# Finding a target band gap among crystals that contain carbon

The goal is to find, among 13 crystals that contain carbon, one with a band gap of 1.193 eV ± 0.100 eV. Each candidate is calculated with PBEsol+D3 in SIESTA 5.4.2. The geometries used here were relaxed with PBEsol in a separate step. The mean atomic mass of each candidate is already known:

```
candidate          mean atomic mass (u)
GeSiC2 (R3m)                       31.2
Ge2CO6 (C222)                      28.1
Si2GeSnC4 (Pm)                     36.9
LiC (Immm)                          9.5
SiSnC2 (R3m)                       42.7
Si6SnC7 (R3m)                      26.5
SiC (zinc blende)                  20.0
Si2CO6 (C222)                      18.2
Si4Ge3SnC8 (R3m)                   34.1
Si4GeSn3C8 (R3m)                   39.8
Sn5PbC6 (P3m1)                     72.7
Ge5PbC6 (P3m1)                     53.5
Sn2CO6 (C222)                      38.4
```

For crystals that contain carbon, earlier results link a higher mean atomic mass to a smaller band gap in most cases. This trend guides which candidate is tried next. The first candidate is Sn5PbC6, with a band gap of 0.579 eV. Too low. The next candidate, Ge5PbC6, has a lower mean atomic mass of 53.5 u and gives 0.951 eV. A straight line through the last two results puts the target at a mean atomic mass of about 41.0 u. Of the remaining candidates, Si4GeSn3C8 comes nearest (39.8 u) and gives 0.803 eV. The result for Si4GeSn3C8 moved away from the target, against the rule of thumb, so the mean atomic mass is not all that counts. Since the value is too low, we choose Si2GeSnC4, whose mean atomic mass is lower at 36.9 u. The result is 0.845 eV. That is too low, so a crystal with a lower mean atomic mass comes next: Si4Ge3SnC8, with a mean atomic mass of 34.1 u. It gives 1.168 eV. Si4Ge3SnC8 meets the target of 1.193 eV with 1.168 eV, after five runs.